Which of 15 crystals that contain arsenic has a volume per atom of 22.06 Å³ within 0.40 Å³? Candidates are calculated one after the other with LDA in SIESTA 5.4.2.

Known values of the mean atomic mass for all candidates are given in the following table.

```
candidate              mean atomic mass (u)
InAs (wurtzite)                          95
AlInAsP (Pm)                             62
Ga3InAs2P2 (Cm)                          67
Al4B4Sb5As3 (P3m1)                       62
AlGa4Sb2As2P (Cm)                        73
LiMgAs (half-Heusler)                    35
GaAlAs2 (P4/mmm)                         62
InAsO4 (Cmmm)                            42
Ga7As5P2 (R3m)                           66
SiSnAs2 (I-42d)                          74
GePbSbAs (R3m)                          119
InCdAsTe (R3m)                          107
In3AsPN (P3m1)                           77
RhAsSe3 (C2/m)                           83
As2Se3 (R-3m)                            77
```

Earlier results for crystals that contain arsenic show that those with a higher mean atomic mass mostly have a larger volume per atom. This guides the choice of candidates.

GaAlAs2 is calculated first and gives 18.32 Å³. The result falls short of the target. The next candidate has a higher mean atomic mass: RhAsSe3 (83 u), which gives 21.99 Å³. This meets the target of 22.06 Å³, so the search ends with this crystal after two runs.